**Searching over the pressure for a target change in volume per atom in Zr3NbO8 (I4/mmm)**

For Zr3NbO8 (I4/mmm), which pressure gives a change in volume per atom of -2.114 %, to within 0.080 %? Calculations with r2SCAN, run in the unnamed code, will tell us. The set of available settings is limited to 1.5, 3, 4.5 and 6 GPa.

We start at 3 GPa, which gives -1.107 %. Since the value is too high and one run cannot indicate the direction, we try 1.5 GPa next. This gives -0.560 %. A straight line through the last two runs reaches the target at about 5.8 GPa. The nearest available setting is 6 GPa, which gives -2.157 %. The target of -2.114 % is met within the tolerance, and the search ends here.